Determination of the biaxial strain in the (001) plane that gave CaO (rock salt) the wanted band gap

For CaO (rock salt), the biaxial strain in the (001) plane was sought at which the band gap equalled 3.507 eV to within 0.007 eV. All runs used PBE in the unnamed code. No runs could be made outside the settings 0, +1, +2 and +3 %.

The starting point was +2 %. The result was 3.556 eV. This was too high. With only one run, the direction was not yet known, so a second run was made at +3 %. It gave 3.510 eV. That value lay within the tolerance, and the search was closed.